Search over pressure for a target mean nearest-neighbour distance in LaS (rock salt)

Goal: find the pressure at which LaS (rock salt) has a mean nearest-neighbour distance of 2.8928 Å within 0.0040 Å, using r2SCAN calculations in GPAW. Sampling is restricted to 0, 2, 4 and 6 GPa, with nothing in between.

The search begins at 0 GPa, with a result of 2.9443 Å. Next is 2 GPa, chosen because pressure usually brings the atoms closer together and the value so far is too high. It gives 2.9224 Å.

Following a straight line through the last two runs leads to about 4.7 GPa. At 4 GPa, nearest to that, the result is 2.9025 Å. Still short of the target, so the search continues to 6 GPa: 2.8843 Å. The search ends without a match. Results for 4 GPa and 6 GPa, which are neighbours among the available settings, lie on either side of 2.8928 Å, yet both fall outside the tolerance. The nearer one is 6 GPa, with 2.8843 Å. Linear interpolation puts the target at roughly 5.1 GPa.